Target: an electron affinity of 3.87 eV, within 0.05 eV, among 8 films with (110) faces. Each candidate is calculated separately with HSE06 in the unnamed code.

The candidates and their band gap, taken from earlier calculations:

| candidate | crystal structure | film | band gap (eV) |
|---|---|---|---|
| MgSiO3(110) | Cmcm | 5.2 Å | 5.4 |
| Bi2SeO6(110) | Ccce | 10.7 Å | 4.1 |
| MoO2(110) | fluorite | 8.7 Å | 2.0 |
| HC2N3(110) | Cmc2_1 | 3.9 Å | 4.0 |
| Ca2Ge3O8(110) | C2/m | 15.4 Å | 4.9 |
| AlWO4(110) | C2/m | 9.7 Å | 2.2 |
| ZnCN2(110) | I-42d | 9.3 Å | 4.6 |
| CuBSe2(110) | I-42d | 9.3 Å | 2.2 |

Earlier results for films with (110) faces show that those with a larger band gap mostly have a smaller electron affinity. This guides the choice of candidates. The first candidate is Bi2SeO6(110). Its electron affinity comes out as 3.32 eV. The value is below the target. The next candidate, AlWO4(110), has a smaller band gap (2.2 eV) and gives 3.84 eV. This is within the tolerance of the target, so this crystal is the one sought.